Here is a search problem. For PdSe2 (Pa-3), at which share of Se replaced by S does the lattice parameter a come to 6.0059 Å within 0.0200 Å? The runs use PET-OMat-S in UPET. The available settings are limited to 0, 12.5, 62.5, 87.5 and 100 %.

We start at 62.5 %. The result is 6.0796 Å. The value is above the target, but a single run does not show the direction. A second run at 0 % gives 6.2811 Å. A linear estimate from the last two runs puts the target at roughly 85 %. The nearest setting we can use is 87.5 %, which gives 5.9955 Å. This meets the target of 6.0059 Å within the tolerance, which took three runs in all.